Target: a mean nearest-neighbour distance of 1.716 Å (within 0.001 Å) for LuScSi2O7 (C2). The pressure is varied and each setting is calculated with vdW-DF-cx in SIESTA. Calculations are available only at 0, 2, 4 and 8 GPa.

The first run, at 0 GPa, gives 1.736 Å. The value so far is too high. Since pressure usually brings the atoms closer together, the next run uses 4 GPa, which gives 1.726 Å.

A straight line through the last two runs reaches the target at about 8.0 GPa. The nearest available setting, 8 GPa, gives 1.717 Å. This meets the target: at 8 GPa the result is 1.717 Å, after three runs.